Identifying a crystal with the required maximum atomic spin moment from among crystals with the half-Heusler structure

This memo sets out a search among 9 crystals with the half-Heusler structure for a maximum atomic spin moment of 1.27 μB within 0.10 μB, calculating one candidate at a time with r2SCAN in GPAW. All structures were first relaxed at the PBEsol level.

For each candidate, the density of states near the Fermi level from previous calculations is tabulated below.

```
candidate  DOS within 0.2 eV of the Fermi level (states/eV per atom)
NiMoSi                                                         0.444
VNiSi                                                          1.109
CoRuSi                                                         0.666
CoMoSi                                                         0.997
MnNiSb                                                         0.246
MnCoSb                                                         0.560
CoNiSi                                                         1.188
HfCoSi                                                         0.875
MnIrSb                                                         0.488
```

In crystals with the half-Heusler structure, earlier calculations show the maximum atomic spin moment tending to be smaller when the density of states near the Fermi level is higher. Candidates are chosen with this in mind.

We began with HfCoSi, which gives 0.58 μB. The value falls short of the target. We therefore moved to CoRuSi, whose density of states near the Fermi level is lower at 0.666 states/eV per atom, and obtained 1.30 μB. This crystal fits the target, and the search stops here.